At which strain along [1-100] under uniaxial stress does the volume per atom of Ta2Al3C4 (P6_3/mmc) reach 11.102 Å³, within 0.010 Å³? We answer this with PBEsol calculations in VASP 6.6.1. The available settings are -1, 0, +1 and +2 %. No other settings can be run.

We start at 0 %. The result is 11.070 Å³. The current value is too low, and stretching a crystal usually gives it more volume. We therefore try +2 % and get 11.173 Å³. A straight line through the last two runs reaches the target near +0.6 %. The closest available setting is +1 %, which gives 11.121 Å³. The search ends without a match. The target of 11.102 Å³ falls between the results for 0 % and +1 %, but both miss the tolerance. +1 % comes closest, at 11.121 Å³. Linear interpolation gives about +0.6 % for the target.

The runs appear below in the order in which they were done.

```
strain (%)	volume per atom (Å³)
0	11.070
2	11.173
1	11.121
```